Finding the pressure that gives InNiPd2 (F-43m) a desired Fermi velocity

This section seeks the pressure at which InNiPd2 (F-43m) attains a Fermi velocity of 5.132 ×10⁵ m/s, to within 0.010 ×10⁵ m/s, using LDA as implemented in Elk 10.4.9. The geometries were not relaxed anew here, but taken from an earlier relaxation with PBEsol. Calculations are available only at 0, 2, 4 and 6 GPa, so the answer can be given only in terms of these settings.

The first run, at 0 GPa, gives 5.099 ×10⁵ m/s. With the first run at one end of the range producing a value that was too low, only settings lying on one side were left to examine. Of these, 4 GPa came next, and the result was 5.237 ×10⁵ m/s.

Since the target falls between the results at 0 GPa and 4 GPa, a setting between them, 2 GPa, is tried next, giving 5.171 ×10⁵ m/s. Since the target of 5.132 ×10⁵ m/s falls between the results at 0 GPa and 2 GPa, two adjacent settings, and neither is within the tolerance, the search concludes without a match. The nearer of the two is 0 GPa, which gave 5.099 ×10⁵ m/s, and a linear interpolation suggests that the target would be reached near 0.9 GPa.